We determine the biaxial strain in the (001) plane at which the band gap of CuInS2 (I-42d) reaches 0.35 eV to within 0.01 eV, using r2SCAN+D3(BJ) calculations performed with VASP 6.6.1. The geometries used here were obtained from an earlier relaxation with HSE06. The set of settings at which runs were possible comprises 0, +1, +2 and +3 % and no others.

At +1 %, the first result is 0.39 eV. This value is too high, and since a single run does not indicate the direction of change, a second run is made at +3 %. It gives 0.32 eV. The straight line through the preceding two runs meets the target at roughly +2.1 %. At the nearest available setting, +2 %, the result is 0.35 eV. The value thus meets the target of 0.35 eV within the stated tolerance, and the search ends here after three runs.